At which strain along [010] under uniaxial stress does the volume per atom of Cs3AuGe4 (Pmmn) come to 34.918 Å³? The tolerance is 0.020 Å³. Runs are done with PET-OMAD-S in UPET 0.3.1. Calculations can be done for -1.5, -1, -0.5 and 0 % and for no other settings.

Run 1, at 0 %: 35.043 Å³. Stretching a crystal usually gives it more volume. The value so far is too high. So −1 % is tried next. It gives 34.818 Å³. A straight line through the last two runs reaches the target at about −0.56 %. The nearest available setting is −0.5 %. It gives 34.924 Å³. The target was 34.918 Å³. This result is within the tolerance. No further runs are needed.